At what biaxial strain in the (001) plane does PdIrSi2 (Pmn2_1) attain a density of 9.82 g/cm³, to within 0.03 g/cm³? Calculations with PBE in VASP are used to answer this. Within this study, a crystal can be evaluated at -3, -1.5, 0, +1.5 and +3 % only.

A first calculation is made at −1.5 % and returns 10.16 g/cm³.
The result up to this point is too high. Given that stretching a crystal usually lowers its density, the setting 0 % is examined next. It gives 9.99 g/cm³.
A linear estimate from the last two runs places the target near +1.5 %. The closest setting available is +1.5 %, which yields 9.83 g/cm³.
With this result inside the tolerance, the search is complete after three runs.

The following table summarises all runs in the sequence in which they were performed.

\begin{tabular}{lr}
\hline
strain (\%) & density (g/cm³) \\
\hline
-1.5 & 10.16 \\
0 & 9.99 \\
1.5 & 9.83 \\
\hline
\end{tabular}